**Reaching a target volume per atom in Nb (bcc) by varying the share of Nb replaced by Ti**

The task is to find the share of Nb replaced by Ti that brings the volume per atom of Nb (bcc) to 17.240 Å³, within 0.060 Å³. Each run is a MACE-MPA-0 calculation in MACE 0.3.16. Only the settings 0, 25, 50, 75 and 100 % are open to us.

The first run, at 0 %, gives 18.248 Å³.

The first run used an extreme setting. Its value is too high. Only settings on one side remain. The next run uses 25 %. It gives 18.006 Å³.

The last step helped but fell short. Going on to 75 % gives 17.253 Å³.

This falls within the tolerance. No further runs are needed.